To find the share of S replaced by Te at which Zn4Be2Se3S3 (Cm) has a lattice parameter a of 16.729 Å (within 0.060 Å), I did a series of PBEsol runs with VASP. Bear in mind that the only settings available for runs are 0, 33.3, 66.7 and 100 %.

I started at 66.7 %, which gave 17.227 Å. Too high, then, though from one point there's no telling which way to go. I therefore did a second run at 0 %, which came out at 16.430 Å.

Drawing a straight line through the last two results gives about 25 % for the target. The closest setting I could use was 33.3 %, and there the result was 16.743 Å. That falls within the tolerance, so no further runs were needed.